### Which of the crystals that contain aluminium has the wanted estimated Vickers hardness

Goal: an estimated Vickers hardness of 7.4 GPa, within 0.2 GPa. Candidates: 13 crystals that contain aluminium. Method: PET-MAD-S 1.6 in UPET, one candidate per run.

The table below gives the volume per atom for each candidate. The values come from earlier calculations.

\begin{tabular}{lrr}
\hline
candidate & structure & volume per atom (Å³) \\
\hline
Al5Ga3Sb4As4 & Cm & 26.423 \\
Al2In3P5 & Imm2 & 23.490 \\
Al3PN2 & P3m1 & 13.171 \\
Al5Sb2P3 & Cm & 23.764 \\
AlGa2As3 & I-4m2 & 22.861 \\
AlGaIn4P6 & Cm & 23.819 \\
GaAlP2 & P-4m2 & 20.393 \\
AlGaB2As4 & P-42m & 18.047 \\
Al4GaAs2P3 & Imm2 & 21.416 \\
Al4AsP3 & P-4m2 & 21.102 \\
Al6P5N & P31m & 18.467 \\
Al2Ga2SbP3 & Amm2 & 22.443 \\
Al3GaInAs5 & R3m & 23.962 \\
\hline
\end{tabular}

Among crystals that contain aluminium, earlier results link volume per atom and estimated Vickers hardness. A larger volume per atom mostly means a lower estimated Vickers hardness. We pick candidates on that basis.

We begin with AlGaB2As4 and get 10.0 GPa.

That is too high. So a crystal with a larger volume per atom is next: Al2Ga2SbP3, with 22.443 Å³. It gives 6.0 GPa.

Draw a straight line through the last two results. It meets the target at a volume per atom of about 20.904 Å³. So we try Al4AsP3, whose volume per atom is 21.102 Å³. It gives 6.9 GPa.

Linear estimate for the volume per atom: about 20.357 Å³. Nearest remaining candidate: GaAlP2, with 20.393 Å³. Result: 7.3 GPa.

The result meets 7.4 GPa. This is the crystal we sought, found after four runs.